To locate the share of Mg replaced by Hf at which MgB2 (P6/mmm) attains a bulk modulus of 186 GPa within 6 GPa, we performed PBEsol calculations in VASP at several settings. The setup permits computations at 0, 33.3, 66.7 and 100 %, and no further settings are included in the series.

We begin at 100 %, where the calculation yields 266 GPa. The extreme setting used in the first run produced a value that was too high, which leaves only one side of the range open. The run with 66.7 % follows and gives 226 GPa. From a straight line through the last two points, the target should lie at about 33 %. The closest setting that can be used is 33.3 %, which yields 188 GPa. Since this falls inside the tolerance, the search ends, after three runs in total.

For reference, all runs are summarized below in the order in which they were made.

| share replaced (%) | bulk modulus (GPa) |
|---|---|
| 100 | 266 |
| 66.7 | 226 |
| 33.3 | 188 |